## Search for a target density among crystals of the WC type

Question: which of the 9 crystals of the WC type has a density of 4.7 g/cm³, within 0.4 g/cm³? I calculate the density with RPBE in VASP 6.6.1, one candidate at a time.

The candidates with their known mean atomic mass:

```
candidate  mean atomic mass (u)
WC                        97.93
AgRh                     105.39
TaN                       97.48
TiAl                      37.42
CoO                       37.47
PtSe                     137.03
TiC                       29.94
AlSn                      72.85
PbS                      119.63
```

For crystals of the WC type, earlier results suggest that the density is mostly higher where the mean atomic mass is higher. I pick candidates on that basis.

The first crystal I calculate is TiAl, with a density of 3.6 g/cm³.

Too low, so next a crystal with a higher mean atomic mass: AlSn, at 72.85 u. It gives 4.7 g/cm³.

That is the one. I stop here.